A crystal with a prescribed elastic constant C44 from among crystals that contain nickel

Among 10 crystals that contain nickel, I looked for one with an elastic constant C44 of 42.67 GPa within 3.00 GPa, calculating the elastic constant C44 with PBE in CP2K for one candidate at a time. From earlier calculations, I compiled the volume per atom of all candidates, as listed below.

| candidate | structure | volume per atom (Å³) |
|---|---|---|
| LuNiBi | half-Heusler | 22.25 |
| Hf2NiRu | Heusler | 16.64 |
| TiNiGe | half-Heusler | 15.22 |
| AlNiCu | I4mm | 12.18 |
| Al2NiRh | P4/mmm | 12.90 |
| TaNiSi | half-Heusler | 15.13 |
| ZrNiGe | half-Heusler | 17.18 |
| CoNi3Sn4 | R3 | 16.93 |
| HfNiPb | half-Heusler | 20.30 |
| HfNiGe | half-Heusler | 16.78 |

Among crystals that contain nickel, a larger volume per atom has in earlier calculations mostly gone together with a lower elastic constant C44, and I relied on this to choose the next candidate. My first calculation was for HfNiPb, giving 71.44 GPa. The result lies above the target, which calls for a larger volume per atom. I took LuNiBi, at 22.25 Å³, and its calculation gave 43.11 GPa. This matches the target of 42.67 GPa within the tolerance, so the search ended here after two runs.